Calculations with r2SCAN in GPAW 26.7.0 are run on 10 crystals with the half-Heusler structure, one after the other, until one has a degree of spin polarisation near the Fermi level of 95 % within 3 %. Earlier calculations give the volume per atom for each candidate. These values are listed below.

| candidate | volume per atom (Å³) |
|---|---|
| CuClF | 14.3 |
| VNiSi | 13.6 |
| NiCuPt | 14.7 |
| TiCuMo | 17.9 |
| NiMoSi | 14.5 |
| HfCoSi | 16.0 |
| PdMoSi | 17.2 |
| MnPtSb | 20.0 |
| VPtSi | 16.3 |
| MnAuSb | 22.2 |

For crystals with the half-Heusler structure, a larger volume per atom mostly goes with a lower degree of spin polarisation near the Fermi level. The choice of candidate follows this.

First candidate: VPtSi. Result: 100 %. To bring the value down, a crystal with a larger volume per atom is chosen. This is PdMoSi (17.2 Å³), which gives 94 %. That is within the tolerance, so this crystal is the one sought. The search took two runs.